Find the share of Te replaced by Se at which GeTe (R3m) has a lattice parameter a of 4.078 Å, within 0.010 Å. The runs use PBE in Quantum ESPRESSO 7.5. The available settings are limited to 0, 25, 50, 75 and 100 %.

We begin at 100 % and obtain 3.977 Å.

Too low already at the end setting: this leaves only the settings on one side. Trying 50 % next gives 4.119 Å.

A linear estimate gives about 64 %. The nearest setting that can be run is 75 %. It gives 4.046 Å.

The search ends without a match: 50 % and 75 % are neighbouring settings whose results bracket 4.078 Å, yet both miss the tolerance. Closest is 75 % (4.046 Å). Linear interpolation places 4.078 Å at about 64 %.